Search over biaxial strain in the (0001) plane for a set strain normal to the plane of GaSe (R3m)

Target: a strain normal to the plane of -1.5 % for GaSe (R3m), within 0.1 %. To get there, the biaxial strain in the (0001) plane is changed and each run is calculated in SIESTA with optB88-vdW. The available settings are -2, -1, +1 and +2 %, and no others can be run.

First run at +1 %: -0.8 %. So far the value is too high. Known from physics: a crystal that is stretched in a plane usually gets thinner across it. Next run uses +2 % and gives -1.5 %. This meets the target of -1.5 %. Search ends.